The question is at which biaxial strain in the (100) plane the volume per atom of Cd8Te6SeS (Pmm2) reaches 33.580 Å³, within 0.040 Å³. We answer it with PBE calculations in GPAW. For this question, only the settings -1, -0.5, 0, +0.5 and +1 % are open to us in the runs.

We begin with +1 %, which yields 34.035 Å³.

Known from physics: stretching a crystal usually gives it more volume. With the current value too high, the search moves to +0.5 % and obtains 33.840 Å³.

Drawing a straight line through the last two results, we expect the target near -0.17 %. The closest setting we can use is 0 %. It gives 33.649 Å³.

The last change helped but did not go far enough. Going on to -1 % gives 33.274 Å³.

At -1 % and 0 % we are on opposite sides of the target, so -0.5 %, which lies between them, comes next. It yields 33.460 Å³.

The search ends without a match. The settings -0.5 % and 0 % are neighbours, and the target of 33.580 Å³ lies between their results, but neither result is within the tolerance. The closer of the two is 0 %, with 33.649 Å³. A straight line between the two results reaches the target at about -0.18 %.